Among 10 crystals that contain tungsten, one is sought whose density of states near the Fermi level equals 0.429 states/eV per atom within 0.020 states/eV per atom. The candidates are calculated one after the other with PBEsol in PySCF 2.15.1. The geometries used here come from a relaxation carried out beforehand with PBE. Already known for all candidates is the mean atomic mass, listed in the table below.

| candidate | structure | mean atomic mass (u) |
|---|---|---|
| NbW | CsCl type | 138.37 |
| WMo | Imma | 139.90 |
| TaW2N3 | P-6m2 | 98.44 |
| W3Si4Ge2 | Fmm2 | 89.90 |
| TaW | CsCl type | 182.39 |
| HfWN2 | P-6m2 | 97.59 |
| TaW | P2/m | 182.39 |
| Ba2TiWO6 | P4/mmm | 60.24 |
| NbW | Cmme | 138.37 |
| TaW | Cmmm | 182.39 |

Among crystals that contain tungsten, a higher mean atomic mass has in earlier results mostly gone with a higher density of states near the Fermi level, and the search is guided accordingly.

The first candidate is TaW (CsCl type), whose density of states near the Fermi level comes out as 0.731 states/eV per atom. The value is too high. Taking NbW (CsCl type) next, whose mean atomic mass is 138.37 u and thus lower, gives 0.624 states/eV per atom. Since the value is too high, a candidate with a lower mean atomic mass is chosen, namely TaW2N3 (98.44 u). The calculation gives 0.424 states/eV per atom. The search is thus complete: this crystal meets the requirement within the tolerance.